At what thickness of a hydrogen-capped film with (11-20) faces does Si3Ge (P3m1) have an ionisation energy of 5.5 eV, within 0.1 eV? This is determined by calculation, using PBE in Quantum ESPRESSO 7.5. Only the settings 3.9, 7.8, 11.7 and 15.6 Å are available for calculation.

The initial run was made at 15.6 Å and gave 4.4 eV.

The first result, taken at the end of the range, falls short of the target. That leaves settings on one side only, and 11.7 Å is tried next, giving 4.6 eV.

Still short of the target, though moving towards it. At 7.8 Å, further on, the result is 4.9 eV.

The last step went the right way but not far enough, so the next run was at 3.9 Å. It gives 5.6 eV.

This meets the target of 5.5 eV within tolerance. The search is complete after four runs.

All calculations referred to above are set out below in the order performed.

```
thickness (Å)  ionisation energy (eV)
15.6                              4.4
11.7                              4.6
7.8                               4.9
3.9                               5.6
```